### Search over strain along [1-100] under uniaxial stress for a target mean nearest-neighbour distance in WMo2N3 (P-3m1)

At which strain along [1-100] under uniaxial stress does the mean nearest-neighbour distance of WMo2N3 (P-3m1) come to 2.169 Å, within 0.001 Å? MACE-MPA-0 calculations in MACE were used to find out. The calculations could be set up at -3, -2, -1 and 0 % and at no other settings.

At 0 %, the initial run yielded 2.174 Å. The last result was too high. The next setting, -1 %, was chosen on the side indicated by the fact that stretching a crystal usually moves its atoms apart. It gave 2.172 Å. The result moved toward the target without reaching it. The search continued to -3 %, which gave 2.165 Å. A straight line through the last two runs reached the target at about -1.9 %. The nearest available setting was -2 %, which gave 2.169 Å. That value lay within the tolerance, and the search was closed.

A complete log of the runs, in order of execution, follows.

```
strain (%)  mean nearest-neighbour distance (Å)
0                                         2.174
-1                                        2.172
-3                                        2.165
-2                                        2.169
```